We have 8 crystals that contain indium, and we want the one whose band gap comes to 0.5 eV, give or take 0.1 eV. Each candidate gets its own r2SCAN calculation in GPAW. Before any of this, the structures had already been relaxed with PBE.

We don't have to calculate the mean atomic mass. It is already known for all candidates:

```
candidate	structure	mean atomic mass (u)
GaIn2P3	P3m1	65.4
In2AsP	P3m1	83.9
AlIn2As3	P3m1	80.2
InAgTeS	C2	95.6
AlGaInN3	Imm2	42.3
InSe	rock salt	96.9
InSb	zinc blende	118.3
In2O3	R-3c	55.5
```

Among crystals that contain indium, earlier results show that a higher mean atomic mass mostly comes with a smaller band gap. This guides which candidate we try next.

We start with InSb, and its band gap comes out as 0.0 eV. This is below the target. The next crystal is InSe, whose mean atomic mass of 96.9 u is lower. It gives 0.0 eV. With the value below the target, AlIn2As3 is tried next for its lower mean atomic mass of 80.2 u. The result is 0.5 eV. This is the one, so we stop the search here.